## Tuning the mean nearest-neighbour distance of In2O3 (Pbcn) by share of In replaced by Al

We search for the share of In replaced by Al that brings the mean nearest-neighbour distance of In2O3 (Pbcn) to 2.1560 Å ± 0.0100 Å, using MACE-MPA-0+D3(BJ) in MACE. Calculations are available only at 0, 12.5, 62.5, 75 and 100 %.

A first calculation at 12.5 % returns 2.0751 Å. The value is below the target. To see the direction of change, the next run is at 62.5 %, which gives 1.9227 Å. The change was in the wrong direction. A run at 0 %, on the opposite side, yields 2.1569 Å. The tolerance is met, and the search concludes. Interpolation between the runs puts the exact value of 2.1560 Å at about 0.1 %.